For MgCd3Hg3Te7 (R3m), the biaxial strain in the (0001) plane was sought at which the volume per atom equalled 34.647 Å³ to within 0.060 Å³. All runs used PBEsol in VASP 6.6.1. The calculations could be set up at -1, 0, +1 and +2 % and at no other settings.

Run one was done at 0 % and gave 34.264 Å³. The last result was too low. The next setting, +1 %, was chosen on the side indicated by the fact that stretching a crystal usually gives it more volume. It gave 34.659 Å³. With 34.659 Å³ at +1 %, the target was reached. The search was closed after two runs.